Calculations with r2SCAN in VASP 6.6.1, done for one candidate at a time, are used to find which of 12 sheets that contain tellurium has an ionisation energy of 6.22 eV, within 0.06 eV. Geometries come from an earlier relaxation with PBE+D3(BJ).

Listed below is the band gap for each candidate, as found in earlier calculations.

| candidate | form | band gap (eV) |
|---|---|---|
| Bi2Sb4Te6Se3 | single layer | 1.00 |
| MnBi2Te4 | 2 layers | 0.77 |
| Sc2Te3 | 3 layers | 0.56 |
| Sb4Te5Se | 2 layers | 0.52 |
| Bi2TeSe2 | single layer | 1.53 |
| MnBiSbTe4 | single layer | 0.79 |
| Bi2Te3 | single layer | 1.37 |
| BiSb3Te2Se4 | single layer | 1.16 |
| Sb2Te3 | turned 180°, Te over Te | 0.76 |
| Ga4Te2SeS | single layer | 1.78 |
| In2Te5 | 2 layers | 1.12 |
| TeO2 | single layer | 2.92 |

For sheets that contain tellurium, earlier results point to a trend: a larger band gap mostly comes with a higher ionisation energy. The choice of candidates follows it.

For MnBi2Te4, the first candidate, the result is 4.71 eV. This is too low, so a crystal with a larger band gap comes next: TeO2, whose band gap is 2.92 eV. It gives 6.23 eV. Since the result falls within the tolerance of the target, this crystal is the answer and the search ends.